# Finding the pressure that gives MgZn2O3 (P-3m1) a chosen lattice parameter c

The question is which pressure brings the lattice parameter c of MgZn2O3 (P-3m1) to 7.431 Å, within 0.008 Å. Calculations with PBE in CP2K answer it. The available settings are 0, 3, 6, 9 and 12 GPa. No others can be run.

Starting at 0 GPa yields 7.473 Å. The value so far is too high. It is known that pressure usually shortens the lattice parameters. This points to 6 GPa. The run there gave 7.388 Å. Fitting a straight line to the last two points puts the target at about 3.0 GPa. The run at 3 GPa, the nearest option, gives 7.429 Å. The result lies within the tolerance. No further runs are needed.